The question here is at which strain along [0001] under uniaxial stress the density of GaInN2 (R3m) reaches 6.48 g/cm³, to within 0.01 g/cm³. We answer it with PBEsol calculations in Quantum ESPRESSO. The set of possible runs is fixed: 0, +1.2, +2.4 and +3.6 %.

A first calculation at 0 % yields 6.60 g/cm³. The value so far is too high. Since stretching a crystal usually lowers its density, the next run moves to +2.4 %, which gives 6.52 g/cm³. The linear estimate based on the last two results is about +3.6 %, so the next run is at +3.6 %, the nearest available setting. It gives 6.48 g/cm³. This meets the target of 6.48 g/cm³ within the tolerance, so no further runs are needed.